**Tuning the volume per atom of KZnAs (P-6m2) by strain along [0001] under uniaxial stress**

The question is at which strain along [0001] under uniaxial stress the volume per atom of KZnAs (P-6m2) reaches 26.234 Å³, to within 0.020 Å³. We answer it by calculation with PET-MAD-S 1.6 in UPET. The calculations are limited to a fixed set of settings, namely -1.5, -1, -0.5 and 0 %, and no values in between are available.

At 0 %, the starting point, the result is 26.367 Å³. The value so far is too high. Since stretching a crystal usually gives it more volume, the next setting should lie on the side this indicates, and so we take −0.5 %, which gives 26.226 Å³. With this the target of 26.234 Å³ is reached within the tolerance, and the search ends after two runs.